This search determined the pressure at which the band gap of Li2TaNbO6 (Amm2) equalled 3.41 eV within 0.01 eV, using PBEsol in Quantum ESPRESSO. At no setting other than 0, 5, 10 and 20 GPa was a run possible.

A first calculation at 10 GPa yielded 3.33 eV. The value lay below the target. Since a single run gave no direction, a second was made at 20 GPa, giving 3.30 eV. The previous step had gone the wrong way. With the direction reversed, the next run at 5 GPa gave 3.36 eV. The change was in the right direction but too small. A run further along, at 0 GPa, gave 3.41 eV. This met the tolerance, and the search stopped after four runs.